**Finding the strain along a shortest lattice vector under uniaxial stress that gives B2PN (single layer) the mean nearest-neighbour distance I want**

The aim is to locate the strain along a shortest lattice vector under uniaxial stress for which the mean nearest-neighbour distance of B2PN (single layer) comes to 1.548 Å within 0.001 Å, using PET-MAD-S 1.6 in UPET. The calculations can only be done at -1.6, -0.8, 0, +0.8 and +1.6 %, not at values in between.

The search begins at +1.6 %, which gives 1.562 Å. At this point the result is too high. We know that stretching a crystal usually moves its atoms apart, so the search moves to 0 %, and that run gives 1.556 Å.

Drawing a straight line through the two most recent points puts the target near −2.13 %, so the next run is at −1.6 %, the closest setting available, and it yields 1.548 Å. That is within the tolerance of the target, so the search stops here.